## ReW2O9 (P-3m1): strain along [11-20] under uniaxial stress required for a target volume per atom

At what strain along [11-20] under uniaxial stress does the volume per atom of ReW2O9 (P-3m1) come to 13.385 Å³, within 0.006 Å³? This is settled by calculations with LDA in VASP. No settings other than -3, -2, -1 and 0 % were accessible to the calculations.

A first calculation at 0 % gives 13.469 Å³.

The value so far is too high. Since stretching a crystal usually gives it more volume, the next setting is -2 %, which gives 13.389 Å³.

This lies within the tolerance, and the search ends after two runs.